Which of 10 crystals that contain hafnium has a band gap of 2.134 eV, within 0.200 eV? To find out, the band gap is calculated with LAK in VASP for one candidate at a time. Geometries were taken from an earlier relaxation with PBE. The following table gives the mean atomic mass, known already, for all candidates.

```
candidate  structure  mean atomic mass (u)
HfMo3N4         P2/m                    65
HfSnS4           I-4                    71
HfMoGe2         Immm                   105
Sr2HfO4         Pbam                    60
ZrHf3N2         Amm2                   109
HfAl2SnO6     P4/mmm                    45
Zr2HfTiO8      P-4m2                    45
HfVO4          P-4m2                    49
ZrHfTaN3       P-3m1                    82
ZrHfSi2O8      I-4m2                    38
```

For crystals that contain hafnium, earlier results link a higher mean atomic mass to a smaller band gap in most cases. The choice of the next candidate follows this rule.

The search starts with HfMoGe2. Its band gap is 0.000 eV.

Since the value falls short of the target, the search moves to HfSnS4, whose mean atomic mass of 71 u is lower. Its result is 2.149 eV.

Here the target of 2.134 eV is met, and the crystal in question has been found after two runs.